Target: a volume per atom of 9.166 Å³ for MgAl3B8 (Pmmm), within 0.030 Å³, to be reached by adjusting the biaxial strain in the (001) plane. Runs use r2SCAN in the unnamed plane-wave code. Possible settings: 0, +1.2, +2.4 and +3.6 % only.

Run one is at +2.4 % and gives 8.985 Å³. Current result too low, and stretching a crystal usually gives it more volume, so the search moves to +3.6 %. Result: 9.181 Å³. This is within the tolerance, so the search ends.